Screening of crystals of two elements for a set volume per atom

Among 13 crystals of two elements, a crystal with a volume per atom of 28.1 Å³, within 0.7 Å³, is sought. Each volume per atom comes from a SevenNet-l3i5 calculation in SevenNet, done one candidate after another. The table lists the mean atomic mass of each candidate, which is already known.

```
candidate	mean atomic mass (u)
Ge3Sn5 (Cm)	101
Cu2S (Cmcm)	53
FePt3 (Pmmm)	160
Ni7Au (P4/mmm)	76
ZrPb3 (I4/mmm)	178
Li2S (antifluorite)	15
Au8S (F-43m)	179
MnNi (WC type)	57
TaAl2 (P6/mmm)	78
ZrNi3 (Cu3Au type)	67
VF2 (rutile)	30
NbP (WC type)	62
Ge3Pb (P3m1)	106
```

For crystals of two elements, earlier results indicate that the volume per atom is mostly larger where the mean atomic mass is higher, which informs the choice of candidate. The search begins with Cu2S, which gives 16.6 Å³. Since the result is too low, ZrPb3 is chosen for its higher mean atomic mass (178 u). It gives 27.5 Å³. With the target of 28.1 Å³ met within the tolerance, this crystal is the one that was looked for.